## Tuning the volume per atom of Hf2TiVO8 (Pm) by biaxial strain in the (010) plane

The volume per atom of Hf2TiVO8 (Pm) is to reach 18.432 Å³, within 0.020 Å³, by choice of the biaxial strain in the (010) plane. Runs use PBEsol in GPAW 26.7.0. The settings open to calculation are 0, +0.75, +1.5 and +2.25 %, and no others.

First run at 0 %: 18.252 Å³.
So far the result is too low, and because stretching a crystal usually gives it more volume, the search moves to +0.75 %: 18.420 Å³.
That meets the target: +0.75 %, with 18.420 Å³.